The question was which of 14 crystals of four elements had a transverse speed of sound of 2.32 km/s, within 0.10 km/s. We calculated the transverse speed of sound one candidate at a time, with PET-OMat-S in UPET 0.3.1. Earlier work had computed the mean nearest-neighbour distance for all candidates. The values follow.

| candidate | structure | mean nearest-neighbour distance (Å) |
|---|---|---|
| TaWCN | Pmm2 | 2.208 |
| MnFe3Co2Ni2 | Fmmm | 2.473 |
| MgZn5Se2S4 | P3m1 | 2.383 |
| NaLaPI | P4/mmm | 3.029 |
| Mg3CdSe2S2 | Cmm2 | 2.523 |
| BaHfMn2O6 | R3 | 2.093 |
| Al8GaInAs10 | Cm | 2.487 |
| NiPdPtRu3 | Pmm2 | 2.570 |
| Si4GeSn2C5 | Pm | 1.972 |
| Ga2InBi2P | I-4m2 | 2.665 |
| CoCuAgSn | Pmm2 | 2.657 |
| HfTi2TaO8 | Pmmm | 2.012 |
| Zr2WMo3N6 | P3m1 | 2.199 |
| Zn7HgTe7Se | Pm | 2.652 |

The choice followed earlier results for crystals of four elements. In these, the transverse speed of sound was mostly lower where the mean nearest-neighbour distance was larger. We started with TaWCN. It gave 4.05 km/s. Above the target. A crystal with a larger mean nearest-neighbour distance was needed. We took Ga2InBi2P (2.665 Å), which gave 1.62 km/s. We drew a straight line through the last two results. It reached the target at a mean nearest-neighbour distance of about 2.533 Å. The closest remaining candidate was Mg3CdSe2S2 (2.523 Å). It gave 2.27 km/s. This was the one. It met the target of 2.32 km/s, and the search ended after three runs.